# Finding the pressure that gives Ga2Tl2Se3S (P3m1) a target lattice parameter a

Target: a lattice parameter a of 3.9132 Å ± 0.0020 Å for Ga2Tl2Se3S (P3m1). The setting varied is pressure, and each run is a PBE+D3(BJ) calculation in GPAW. The available settings are limited to 0, 0.5, 1 and 1.5 GPa.

Run 1 is at 0.5 GPa and gives 3.8989 Å. It is known that pressure usually shortens the lattice parameters. As the value at this point was too low, 0 GPa was chosen next and returned 3.9136 Å. That lies close enough to 3.9132 Å, and the search stops after two runs.